### Screening of films with (001) faces for a specified ionisation energy

The question is which of 10 films with (001) faces has an ionisation energy of 7.5 eV, within 0.1 eV. The ionisation energy is calculated with PBEsol in the unnamed code, one candidate at a time.

The mean nearest-neighbour distance of each candidate is known from earlier calculations and is listed in the following table.

| candidate | crystal structure | film | mean nearest-neighbour distance (Å) |
|---|---|---|---|
| HfGeO4(001) | I4_1/a | 10.5 Å | 1.83 |
| Na2Li3Br5(001) | – | 14 Å, Na at the surface | 2.70 |
| Li3Cu2Br5(001) | – | 14 Å, Cu at the surface | 2.57 |
| TaAlO4(001) | C2/m | 18.4 Å | 1.87 |
| Ba2HfO4(001) | I4/mmm | 20.0 Å | 2.25 |
| Na3SbSe4(001) | I-43m | 7.4 Å | 2.68 |
| RuP4(001) | P-1 | 11.6 Å | 2.21 |
| Ge2PbSe3(001) | – | 9 Å, Ge at the surface | 2.80 |
| CdO(001) | P4_2/mnm | 7.2 Å | 2.10 |
| LiNbO3(001) | C2/c | 14.7 Å | 1.89 |

In earlier results for films with (001) faces, the ionisation energy mostly falls as the mean nearest-neighbour distance rises, and this relation guided which candidate came next.

1. For Li3Cu2Br5(001), the first crystal calculated, the ionisation energy is 4.9 eV.
2. Since the value falls short of the target, the next candidate is HfGeO4(001), whose mean nearest-neighbour distance is smaller at 1.83 Å. Its result is 7.6 eV.

Its result meets the target of 7.5 eV within the tolerance, which identifies it as the crystal sought.